This search concerns Si5Ge4Sn3 (P3m1): which biaxial strain in the (0001) plane brings its density to 4.49 g/cm³, within 0.01 g/cm³? Each run is a calculation with PBEsol in GPAW 26.7.0. Only the settings -1.5, -1, -0.5 and 0 % are available for runs.

At −0.5 %, the first calculation yields 4.52 g/cm³. The value obtained is too high. Physically, stretching a crystal usually lowers its density. The search accordingly proceeds to 0 %, with a result of 4.49 g/cm³. This value meets the tolerance, and no further runs are needed.